## Target volume per atom across crystals that contain zinc

Which of 9 crystals that contain zinc has a volume per atom of 18.5 Å³, within 0.7 Å³? The volume per atom is calculated with PBE in VASP, one candidate at a time.

The table lists the known mean atomic mass of each candidate.

| candidate | structure | mean atomic mass (u) |
|---|---|---|
| Mg2ZnCdSe4 | Pm | 67.8 |
| NdTaZnPbO6 | F-43m | 69.4 |
| Mg3ZnCoO5 | Imm2 | 27.7 |
| ZnCd2TeSeS | Pmn2_1 | 88.1 |
| Li2Zn2GaSb | Pm | 56.0 |
| MgZn2CdTe4 | P3m1 | 97.2 |
| Gd3ZnC | Pm-3m | 109.8 |
| MgZnGe2O4 | Cmmm | 37.4 |
| Ce2Zn17 | R-3m | 73.2 |

The choice draws on earlier results for crystals that contain zinc: there, a higher mean atomic mass usually comes with a larger volume per atom.

The first candidate is Gd3ZnC, with a volume per atom of 24.1 Å³. Since the result lies above the target, MgZn2CdTe4 comes next, with a lower mean atomic mass of 97.2 u. Its value is 32.5 Å³. For MgZn2CdTe4, the result moved away from the target. The mean atomic mass is only a rough guide, and another candidate comes next. A lower mean atomic mass should lower the result, so Li2Zn2GaSb (56.0 u) follows and gives 18.7 Å³. This crystal fits the target, and no further candidates are needed.